To identify which of 9 crystals that contain silicon reaches a minimum direct gap of 1.26 eV, within 0.05 eV, the candidates are calculated in turn with PBE+SOC in VASP. Relaxation of the structures had been carried out beforehand with PBEsol. Each candidate is listed below with its mean atomic mass, known in advance.

```
candidate           mean atomic mass (u)
SiGe (zinc blende)                    50
SiGe2 (P3m1)                          58
Si4Ge (R-3m)                          37
SiGe (Cm)                             50
Si2SnO6 (C2)                          30
SiGe (P3m1)                           50
SiSn3C4 (P-43m)                       54
SiGe9 (Imm2)                          68
SiGe (wurtzite)                       50
```

It is known from earlier results for crystals that contain silicon that the minimum direct gap is mostly smaller when the mean atomic mass is higher. The search is directed accordingly.

SiGe (Cm) is calculated first and yields 0.79 eV.

The result falls short of the target, and a candidate with a lower mean atomic mass is therefore chosen, namely Si4Ge (37 u). It yields 1.24 eV.

This crystal is therefore the one sought, and the search is ended.